The aim is to find the biaxial strain in the (001) plane at which ScHf2Nb (Pmm2) has an in-plane stress of −2.3 GPa, within 0.2 GPa. The in-plane stress is calculated with MACE-MPA-0 in MACE. Runs are possible only at the following settings: -1.5, -0.75, +0.75 and +1.5 %.

A first calculation at +1.5 % gives 2.4 GPa. The current value is too high. Since more stretching needs more tensile stress, the next run moves to +0.75 %, which gives 1.2 GPa. The last two runs define a straight line that meets the target at about −1.44 %. At −1.5 %, the nearest setting available, the result is −2.4 GPa. That lies within the tolerance, so no further run is needed. Total: three runs.